## Matching a required minimum direct gap of GaAlN2 (R3m) through the biaxial strain in the (11-20) plane

The aim of this part was to find the biaxial strain in the (11-20) plane at which the minimum direct gap of GaAlN2 (R3m) reached 2.54 eV, within 0.03 eV. To answer this, calculations were run with PBE+D3(BJ) in Quantum ESPRESSO. Before these calculations, all structures had been relaxed with PBEsol. The only settings at which runs could be carried out were 0, +1, +2 and +3 %.

I started at +2 %, which gave 2.36 eV.

The value was below the target. Since one run could not show the direction, a second run was made at +1 %, which gave 2.55 eV.

The result was within the tolerance, and the search ended here after two runs.